## Screening films that contain gallium to match a target ionisation energy

In this example we had 11 films that contain gallium and wanted to find one with an ionisation energy of 5.386 eV, within 0.090 eV. We calculated the ionisation energy with LDA in GPAW, one candidate at a time. All structures had been relaxed with PBEsol before we ran the calculations described here.

Earlier calculations had given us the band gap for each candidate. The table below lists them.

| candidate | crystal structure | film | band gap (eV) |
|---|---|---|---|
| Ga3InO6(100) | – | 12 Å, In at the surface | 2.099 |
| Sc2Al3Ga5N10(11-20) | – | 8 Å, Sc at the surface | 2.114 |
| LiGaO2(100) | Pna2_1 | 10.8 Å | 1.916 |
| GaInO3(100) | C2/m | 6.4 Å | 1.909 |
| Al2GaP2N(100) | Imm2 | 9.0 Å | 0.792 |
| Al3GaIn2N6(10-10) | – | 9 Å, In at the surface | 1.194 |
| Ga3AsP2(010) | Cm | 5.8 Å | 0.297 |
| GaAlSb2(11-20) | R3m | 8.7 Å | 0.654 |
| GaCuS2(11-20) | P3m1 | 5.6 Å | 0.886 |
| GaAlN2(110) | – | 10 Å, Al at the surface | 0.576 |
| AgGaS2(110) | I-42d | 12.0 Å | 1.523 |

Our choice was guided by earlier results for films that contain gallium. In those, a larger band gap had mostly come with a higher ionisation energy.

The first candidate was AgGaS2(110), and its ionisation energy came out as 6.172 eV.

The result was above the target. We therefore picked GaCuS2(11-20), with a smaller band gap of 0.886 eV, and got 5.568 eV.

A straight line through the last two results put the target at a band gap of about 0.694 eV. Of the candidates left, GaAlSb2(11-20) came nearest (0.654 eV), and it gave 4.757 eV.

We drew a straight line through the last two results. It reached the target at a band gap of about 0.834 eV, so we took Al2GaP2N(100), the closest remaining candidate at 0.792 eV. It gave 5.396 eV.

This was the crystal we had been looking for, so the search stopped here.